P (Cmce) and its lattice parameter a: a scan of share of P replaced by As

Runs with PBE+D3(BJ) in VASP are used to determine the share of P replaced by As at which P (Cmce) has a lattice parameter a of 3.759 Å, within 0.020 Å. Results can only be obtained for 0, 25, 50, 75 and 100 %.

The initial calculation, at 0 %, returns 3.317 Å. A value below the target from the first run, taken at an end of the range, leaves only one direction open. Next in that direction is 25 %, with a result of 3.428 Å. A linear estimate from the last two runs puts the target at roughly 100 %. The closest setting available is 100 %, and it gives 3.749 Å. This lies within the tolerance, so the search ends here.

Each calculation mentioned above appears in the following table, ordered as it was run.

```
share replaced (%)  a (Å)
0                   3.317
25                  3.428
100                 3.749
```